Picking a crystal by its elastic constant C11 among crystals that contain strontium

We are looking among 14 crystals that contain strontium for one with an elastic constant C11 of 319.9 GPa, give or take 10.0 GPa. Each candidate is calculated separately with PBEsol in VASP.

Here is the formation energy of each candidate, as found in earlier calculations.

```
candidate                  formation energy (eV/atom)
Sr2NbSnO6 (P4/mmm)                            -2.6089
BaSrHfTiO6 (F-43m)                            -3.3588
SrGa2Pt3 (P6/mmm)                             -0.8659
BaSrTi2O6 (Fm-3m)                             -3.2428
SrPd5 (P6/mmm)                                -0.3362
Sr2WO4 (I4/mmm)                               -2.5779
SrCuPdGe2 (I-4m2)                             -0.5572
SrAg2S2 (P-3m1)                               -0.9145
Sr2ZrPdO6 (Fm-3m)                             -2.4944
SrCuP (P6_3/mmc)                              -0.8498
SrGeO3 (cubic perovskite)                     -2.3517
K5Sr2As3 (I4/mmm)                             -0.5727
BaSrGe (half-Heusler)                         -0.4849
SrAs2C (R-3m)                                  0.2673
```

Among crystals that contain strontium, a higher formation energy has mostly gone with a lower elastic constant C11 in earlier results. That guides which candidate we try.

First up is SrCuP, which gives 164.0 GPa.

Too low. We move to a lower formation energy and take SrGeO3, with -2.3517 eV/atom, which gives 313.8 GPa.

The search stops with this crystal, since it is the one we were looking for.